Searching crystals of space group R3m for a wanted transverse speed of sound

The target was a transverse speed of sound of 2.86 km/s, within 0.10 km/s. The candidates were 11 crystals of space group R3m. I calculated one at a time, with PET-OMAD-S in UPET 0.3.1. Each candidate's mean atomic mass was already available:

| candidate | mean atomic mass (u) |
|---|---|
| Si6GeC7 | 23 |
| B5SbAsP3 | 34 |
| Si4Ge4SnC | 53 |
| AlBSbN | 43 |
| Ga5As2P2N | 57 |
| YSc2Ga2N5 | 39 |
| In8SbAs4P3 | 90 |
| Cd2Pb3Te2S3 | 120 |
| HgSiN2 | 64 |
| ZrSiC2 | 36 |
| B5SbAs2P2 | 39 |

The choice follows a trend seen for crystals of space group R3m: where the mean atomic mass is higher, the transverse speed of sound is mostly lower.

ZrSiC2 came first, with a result of 3.48 km/s.

That is too high, so I picked a crystal with a higher mean atomic mass: Si4Ge4SnC, at 53 u. It gave 2.85 km/s.

That matches 2.86 km/s within the tolerance. This is the one. It took two runs.